Which of 10 crystals that contain nitrogen has a density of states near the Fermi level of 0.34 states/eV per atom, within 0.01 states/eV per atom? We calculate the density of states near the Fermi level one candidate at a time with optB88-vdW in Quantum ESPRESSO 7.5.

For each candidate, the mean atomic mass is known in advance:

| candidate | structure | mean atomic mass (u) |
|---|---|---|
| WN | wurtzite | 98.92 |
| WN | rock salt | 98.92 |
| HfN | rock salt | 96.25 |
| WN | NiAs type | 98.92 |
| MoN | NiAs type | 54.98 |
| ZrNbCN | P4/mmm | 52.54 |
| ZrN | rock salt | 52.62 |
| WN | WC type | 98.92 |
| ZrTaCN | P4/mmm | 74.55 |
| TaN | rock salt | 97.48 |

For crystals that contain nitrogen, earlier results show that the density of states near the Fermi level is mostly higher where the mean atomic mass is higher. We let this guide the search.

For WN (WC type), the first crystal calculated, the density of states near the Fermi level is 0.53 states/eV per atom.

The value is above the target. A lower mean atomic mass is therefore sought, and ZrTaCN (74.55 u) is calculated next, giving 0.34 states/eV per atom.

The value is within the tolerance, so the search ends with this crystal after two runs.